Finding a target band gap among crystals of space group Cmmm that contain oxygen

Goal: among 8 crystals of space group Cmmm that contain oxygen, one with a band gap of 2.96 eV, within 0.10 eV. I run HSE03 in the unnamed plane-wave code on the candidates one after the other. I used structures relaxed beforehand with PBE. For each candidate I already have the mean atomic mass:

```
candidate   mean atomic mass (u)
Ba2SrTi3O9                 43.32
Ge3PbO8                    46.09
BiSbSe2O2                  86.78
TaBiSe2O2                  96.64
MgZnO2                     30.42
SiGeO4                     27.45
W2MoO9                     50.64
PbC3O8                     30.94
```

Previous results for crystals of space group Cmmm that contain oxygen link a higher mean atomic mass with a smaller band gap in most cases, and I choose the next candidate with that in mind. Starting with SiGeO4, I get a band gap of 4.41 eV. To bring the value down I chose W2MoO9, whose mean atomic mass of 50.64 u is higher. Its result is 1.00 eV. Linear estimate: mean atomic mass about 37.31 u. Nearest remaining: Ba2SrTi3O9, 43.32 u. Result: 2.95 eV. This is within tolerance, so the search ends here after three runs.